A scan over the biaxial strain in the (001) plane to reach a wanted band gap for BaTiO3 (Amm2)

For BaTiO3 (Amm2), we look for the biaxial strain in the (001) plane at which the band gap comes to 1.997 eV within 0.006 eV. All runs use LDA and are done in SIESTA 5.4.2. We took structures that had already been relaxed with PBEsol. Runs can be done at -2.4, -1.2, 0, +1.2 and +2.4 %, but not at any setting in between or beyond.

At +1.2 %, the first result is 2.083 eV. The value is above the target, but one run alone cannot tell us which way to move. A second run at +2.4 % gives 2.109 eV. A straight line through the last two runs reaches the target at about −2.8 %. The nearest available setting is −2.4 %, which gives 1.993 eV. This lies within the tolerance, and we stop here after three runs.